Target: a strain normal to the plane of 0.7 % for NbN (NiAs type), within 0.1 %. The biaxial strain in the (0001) plane is varied, and each run is calculated with PBEsol in VASP 6.6.1. Only the settings -2.4, -1.2, +1.2 and +2.4 % are accessible to the calculations.

We start at +1.2 % and obtain -0.6 %. As the value is too low and a crystal that is stretched in a plane usually gets thinner across it, the next run uses -1.2 %. The result is 0.7 %. This lies within the tolerance, and the search is complete.